At what biaxial strain in the (10-10) plane does CdZnS2 (P3m1) reach a volume per atom of 22.585 Å³, within 0.040 Å³? Calculations with vdW-DF-C09 in SIESTA can answer that, as follows. Only the following settings can be run: 0, +1, +2 and +3 %.

The first calculation is at 0 % and yields 22.318 Å³. Here it helps to recall that stretching a crystal usually gives it more volume. The value is currently too low, so the next run uses +1 % and gives 22.502 Å³. The result moved toward the target but did not reach it. A run further along, at +3 %, gives 22.919 Å³. Going between +1 % and +3 %, where the target must lie, the run at +2 % gives 22.689 Å³. No setting hits the target. The target of 22.585 Å³ lies between the results for +1 % and +2 %, which are neighbouring settings, but neither result is within tolerance. The closest is +1 %, with 22.502 Å³. A straight line between the two results reaches the target at about +1.4 %.